For GaAs (zinc blende), we look for the shear strain between [110] and [001] that gives a mean nearest-neighbour distance of 2.4294 Å, accepting a deviation of 0.0010 Å. The runs are done with LAMMPS 22 Jul 2025 at the bond-order level. For this question, only the settings 0, +1.5, +3 and +4.5 % are open to us in the runs.

Run 1 is made at 0 %. Result: 2.4526 Å. Because the opening run was made at an extreme setting and already gave a value that is too high, the search can only move in one direction. We continue with +1.5 %, which yields 2.4447 Å.

Drawing a straight line through the last two results, we expect the target near +4.4 %. The closest setting we can use is +4.5 %. It gives 2.4299 Å. With this, the target of 2.4294 Å is met within the tolerance, and the search stops.